Among 8 films that contain indium, we seek one with a work function of 4.426 eV within 0.020 eV. The calculations use PBEsol as implemented in Quantum ESPRESSO, one candidate at a time.

For each candidate, the mean nearest-neighbour distance is known from previous calculations. These values are shown below.

```
candidate        crystal structure                    film  mean nearest-neighbour distance (Å)
In2Au3Sb(010)                 C2/m                   7.9 Å                               2.8408
In2AsP(11-20)                 R-3m                   3.9 Å                               2.5557
GaInN2(10-10)                 R-3m                   4.5 Å                               1.9766
Ti9InSn2(0001)                   –  7 Å, Sn at the surface                               2.8418
GaInBiSb(11-20)                R3m                   6.8 Å                               2.7385
TiIn(110)                   P4/mmm                  10.5 Å                               2.9006
AlIn4N5(110)                  C2/m                   9.1 Å                               2.1005
Sc2In(10-10)              P6_3/mmc                   8.6 Å                               2.9243
```

The choice of candidates follows a trend in earlier results for films that contain indium. There, a larger mean nearest-neighbour distance mostly comes with a smaller work function. The search begins with Ti9InSn2(0001). Its work function is 4.300 eV. The value lies below the target, so we move to a smaller mean nearest-neighbour distance. GaInBiSb(11-20) has 2.7385 Å and gives 4.428 eV. It matches 4.426 eV within the tolerance. The search ends after two runs.